This memo records a search for the shear strain between [100] and [010] at which HfCuF6 (P-1) reaches a mean nearest-neighbour distance of 1.9821 Å, give or take 0.0010 Å. All runs use PBEsol in Quantum ESPRESSO 7.5. The settings open to me are 0, +1.5, +3 and +4.5 %. Nothing in between can be run.

At 0 % the result is 1.9907 Å.

The first run was at the end of the setting range, and its value was too high. With only one direction left, I moved to +3 %, which gave 1.9770 Å.

From the last two runs, a linear estimate points to about +1.9 %, so I chose +1.5 % as the nearest available setting. It gives 1.9817 Å.

+1.5 % meets the target with 1.9817 Å, so the search ends after three runs.